Using HSE06 in the unnamed code, we calculate the band gap of 13 crystals that contain germanium one after the other until one reaches 3.915 eV within 0.100 eV. All structures enter these calculations after a prior relaxation with PBE.

The table below gives the known mean atomic mass of each candidate.

<table>
<tr><th>candidate</th><th>structure</th><th>mean atomic mass (u)</th></tr>
<tr><td>Zn2Cd2GePbO8</td><td>Pmm2</td><td>55</td></tr>
<tr><td>SiGe2Pb3C6</td><td>P31m</td><td>72</td></tr>
<tr><td>Mg2ZnGeO4</td><td>R3m</td><td>31</td></tr>
<tr><td>SiGe3Sn2N8</td><td>Pm</td><td>43</td></tr>
<tr><td>Hg4GeSnSe8</td><td>C2</td><td>116</td></tr>
<tr><td>Cu2GeSnO6</td><td>R3</td><td>41</td></tr>
<tr><td>RuGe</td><td>P2_13</td><td>87</td></tr>
<tr><td>MgGeO3</td><td>R-3</td><td>29</td></tr>
<tr><td>Si3Ge3N8</td><td>Imm2</td><td>30</td></tr>
<tr><td>Zr3GeO8</td><td>P2/m</td><td>40</td></tr>
<tr><td>ZrSiGe2O8</td><td>Amm2</td><td>33</td></tr>
<tr><td>Si3GeSn2</td><td>Cm</td><td>66</td></tr>
<tr><td>SiGe11</td><td>Cm</td><td>69</td></tr>
</table>

The choice of the next candidate follows a trend seen in earlier results for crystals that contain germanium: a higher mean atomic mass mostly comes with a smaller band gap.

The search starts with Zn2Cd2GePbO8. Its band gap is 1.497 eV. Since the result falls short of the target, the next candidate has a lower mean atomic mass. We take MgGeO3 (29 u) and find 5.437 eV. A straight line through the last two results puts the target at a mean atomic mass of about 39 u. Among the remaining candidates, Zr3GeO8 comes nearest (40 u), and it gives 3.882 eV. This is the crystal the search looks for, and the search ends after three runs.